**Ionisation energy of films with (100) faces: selection of a candidate**

The aim is to find which of 14 films with (100) faces has an ionisation energy of 6.76 eV, within 0.10 eV. The ionisation energy is calculated for one candidate at a time with HSE06@PBE in GPAW 26.7.0. Before the calculations, the structures were relaxed using PBE. Values of the band gap from earlier calculations are available for the candidates and are summarised below.

| candidate | crystal structure | film | band gap (eV) |
|---|---|---|---|
| Al2GaP3(100) | I-4m2 | 3.9 Å | 3.0 |
| Zn2CdS3(100) | I-4m2 | 7.9 Å | 3.0 |
| ZnCd2Se3(100) | I-4m2 | 4.3 Å | 2.8 |
| MgSiO3(100) | C2/m | 5.2 Å | 4.6 |
| ZrO2(100) | P4_2/nmc | 16.3 Å | 5.4 |
| GeO2(100) | rutile | 20.1 Å | 3.2 |
| Mg2HF3(100) | – | 9 Å, H at the surface | 5.7 |
| Mg3ZnO4(100) | I4/mmm | 10.7 Å | 4.0 |
| Si2Ge3Sn(100) | Pmn2_1 | 6.2 Å, H-capped | 2.1 |
| Al3Ga2As3P2(100) | Imm2 | 4.0 Å | 2.6 |
| ZrHfO4(100) | I-4m2 | 8.1 Å | 5.9 |
| AlIn2N3(100) | – | 10 Å, In at the surface | 1.8 |
| Si4Ge(100) | C2/m | 16.9 Å, H-capped | 1.5 |
| Ge4Se5S3(100) | C2 | 10.2 Å | 2.1 |

Among films with (100) faces, a larger band gap has mostly gone together with a higher ionisation energy in earlier results, and the choice was made accordingly.

The search begins with Si4Ge(100), which gives 5.00 eV. The value is under the target. Next is Mg3ZnO4(100), whose band gap is larger, at 4.0 eV. The result is 6.20 eV. A straight line through the last two results puts the target at a band gap of about 5.2 eV. Of the candidates left, ZrO2(100) comes nearest, with 5.4 eV, and it gives 6.86 eV. Since the result agrees with 6.76 eV, this crystal is the one that was looked for.